The density of La2Zn17 (R-3m) depends on the strain along [1-100] under uniaxial stress. The aim is a value of 7.123 g/cm³, within 0.006 g/cm³. The runs use PET-OMat-S in UPET 0.3.1. Calculations are available only at 0, +0.75, +1.5 and +2.25 %.

The starting point is +0.75 %. There the value is 7.138 g/cm³.

A result that is too high calls for a change of setting. The change is chosen because stretching a crystal usually lowers its density. +1.5 % is taken next. It yields 7.110 g/cm³.

Between +0.75 % and +1.5 % there is no further setting. Their results enclose the target of 7.123 g/cm³. Neither lies within the tolerance. +1.5 % is closest, with 7.110 g/cm³. The target would be reached at about +1.15 % on a straight line.